This study seeks the share of B replaced by Sn that brings the lattice parameter c of BP (wurtzite) to 5.3657 Å, within 0.0040 Å, by means of r2SCAN calculations with the unnamed code. In the present work, only the settings 0, 2.78, 4.17 and 6.25 % were accessible to calculation.

At 4.17 %, the first result is 5.3437 Å. This value is too low, and since a single run does not indicate the direction of change, a second run is made at 0 %. It gives 5.2956 Å. From a linear estimate through the last two points, the target is expected near 6.1 %. We therefore run at 6.25 %, the closest available setting, and obtain 5.3684 Å. The value thus meets the target of 5.3657 Å within the stated tolerance, and the search ends here after three runs.

The runs described above are listed below in the order in which they were carried out.

| share replaced (%) | c (Å) |
|---|---|
| 4.17 | 5.3437 |
| 0 | 5.2956 |
| 6.25 | 5.3684 |